For NaH (rock salt), where does the band gap hit 4.73 eV, to within 0.03 eV, as we vary the pressure? We find out with r2SCAN in GPAW. Keep in mind, though, that runs are possible at 0, 3, 6 and 12 GPa and nowhere in between.

Our opening run at 0 GPa yields 4.40 eV. An extreme setting was tried first, and its value is too low. The search therefore moves to the remaining side, starting with 3 GPa, which yields 4.58 eV. The linear estimate from the last two runs is about 5.5 GPa. We take 6 GPa, as close as we can get, which gives 4.73 eV. That is close enough, and with three runs made the search is finished.